Target: formation energy of Y2Sc3InN6 (C2/m) equal to -1.4131 eV/atom within 0.0200 eV/atom, varying share of Sc replaced by Al. Method PBEsol, code VASP. The setting can only take the values 0, 33.3, 66.7 and 100 %.

I began at 66.7 % and got -1.2343 eV/atom. The value is above target. To find the direction, a second run at 100 % gives -1.1248 eV/atom. From a linear estimate the target lies at about 12 %, so next is 0 %, the closest available. It gives -1.6024 eV/atom. Fitting a line through the last two results puts the target near 40 %. I ran the nearest setting, 33.3 %: -1.4043 eV/atom. That is close enough to -1.4131 eV/atom to be within the tolerance, so no further runs are needed.